# Finding a given minimum direct gap among crystals of space group Pm that contain germanium

A minimum direct gap of 0.586 eV, within 0.100 eV, is sought among 15 crystals of space group Pm that contain germanium. The minimum direct gap of each candidate is obtained separately from an r2SCAN calculation in VASP. Before these calculations, each structure was relaxed with PBEsol.

Already known for all of them, the mean atomic mass is shown in the following table.

| candidate | mean atomic mass (u) |
|---|---|
| HfSi4GeN8 | 33.97 |
| CdGeH2O4 | 31.38 |
| HfSiGeN4 | 47.89 |
| Si4GeSnN8 | 29.70 |
| HfGe2N4 | 54.25 |
| ZrSiGeN4 | 35.42 |
| ZrHf2GeO8 | 54.07 |
| Ge3SnTe4 | 105.88 |
| SiGeSnN4 | 39.35 |
| TiSiGeN4 | 29.23 |
| Hf3Ge3N8 | 61.82 |
| Ge2SeSO6 | 35.23 |
| Si2GeSnO8 | 31.29 |
| Si3GeSn2N8 | 36.17 |
| Ge3SnS4 | 58.10 |

Among crystals of space group Pm that contain germanium, a higher mean atomic mass has generally gone together with a smaller minimum direct gap in earlier results, which helps to decide which candidate to try.

1. The search opens with ZrHf2GeO8, for which the result is 3.702 eV.
2. The value is too high, which points to a higher mean atomic mass. The next choice, Ge3SnTe4 at 105.88 u, yields 0.199 eV.
3. As the result is too low, the search moves to a lower mean atomic mass and takes Hf3Ge3N8 (61.82 u), which comes out at 1.873 eV.

The search ends here without a match. Taken together, the results so far and the rule that guided the search place the mean atomic mass of the wanted crystal between 61.82 u and 105.88 u, yet none of the untried candidates falls in that range. The closest value found was that of Ge3SnTe4, at 0.199 eV.